For Mg3BN3 (P4/mmm), the strain along [001] under uniaxial stress is sought at which the band gap comes to 2.058 eV, within 0.009 eV. Each run is a calculation with G0W0@HSE06 in VASP. The structures used here are those obtained from a previous relaxation with HSE06. The set of settings at which calculations were possible is limited to 0, +0.5, +1 and +1.5 %.

The starting point is 0 %, for which the calculation returns 2.031 eV. A value that is too low at an extreme setting leaves only one direction open. Accordingly, +1 % was examined next, and it gave 2.147 eV. The target falls between the values found at 0 % and +1 %. An intermediate setting, +0.5 %, is chosen next and gives 2.075 eV. The search ends without a suitable setting. Although 2.058 eV lies between the results for 0 % and +0.5 %, which are adjacent among the available settings, both fall outside the tolerance. Of these, +0.5 % comes closest, giving 2.075 eV, and a straight line between the two results would reach the target near +0.31 %.